We wanted to find the biaxial strain in the (11-20) plane at which the volume per atom of TiNb2MoN4 (P3m1) came to 10.530 Å³, within 0.010 Å³, and answered this with PET-MAD-S 1.6 calculations in UPET. Calculations were limited to the settings -1, -0.5, 0, +0.5 and +1 %.

The search started with a run at -1 %, which gave 10.231 Å³. Given a value that was too low, and given that stretching a crystal usually gives it more volume, the search moved to 0 %. The calculation returned 10.376 Å³. A straight line through the last two runs reached the target at about +1.06 %. The nearest available setting was +1 %, which gave 10.526 Å³. This fell within the tolerance, so the search was complete after three runs.